## Finding the thickness of a film with (11-20) faces that gives ZrHf (WC type) a chosen mean nearest-neighbour distance

The target is a mean nearest-neighbour distance of 2.991 Å for ZrHf (WC type), with a tolerance of 0.003 Å. Runs with PBEsol in VASP 6.6.1 are made at different values of the thickness of a film with (11-20) faces until it is met. Runs can be carried out at 4.8, 6.3, 7.9 and 9.5 Å, and at no other setting.

The search begins at 6.3 Å, which yields 2.976 Å.

The value so far falls short of the target. To find the direction, a second run is made at 7.9 Å, which gives 2.992 Å.

This result is within the tolerance. No further run is needed.